### The elastic constant C11 of crystals of space group P-6m2 and the search for a match

Among 11 crystals of space group P-6m2, we look for one with an elastic constant C11 of 140.8 GPa, within 10.0 GPa. The elastic constant C11 is calculated for one candidate at a time with PET-MAD-S 1.6+D3(BJ) in UPET. The table below gives the volume per atom for each candidate, taken from earlier calculations.

```
candidate  volume per atom (Å³)
Y4As2Se3                 27.590
MgZnSe2                  22.955
MgZnPF                   16.901
Y5AlP6                   26.540
WMoO4                    11.602
MoTeSe                   22.897
GaBN2                    12.773
Y4As2S3                  25.358
GaTlTeSe                 30.497
WMoTe4                   25.722
InTe                     35.233
```

For crystals of space group P-6m2, earlier results suggest a useful rule: where the volume per atom is larger, the elastic constant C11 is mostly lower. This helps decide which candidate to try.

For GaBN2, tried first, the elastic constant C11 is 390.2 GPa.

The last result lies above the target, which calls for a larger volume per atom. The candidate WMoTe4, at 25.722 Å³, yields 119.2 GPa.

A linear estimate from the two latest results suggests a volume per atom of roughly 24.690 Å³. Among those not yet tried, Y4As2S3 is nearest, with 25.358 Å³. Its result is 125.1 GPa.

The last result lies below the target, which calls for a smaller volume per atom. The candidate MgZnSe2, at 22.955 Å³, yields 91.5 GPa.

The result for MgZnSe2 moved away from the target, against the rule of thumb, so the volume per atom is not all that counts. The search goes on. Since the value falls short, the search moves to MoTeSe, whose volume per atom of 22.897 Å³ is smaller. It gives 140.4 GPa.

The target of 140.8 GPa has now been reached closely enough, and this crystal ends the search after five runs.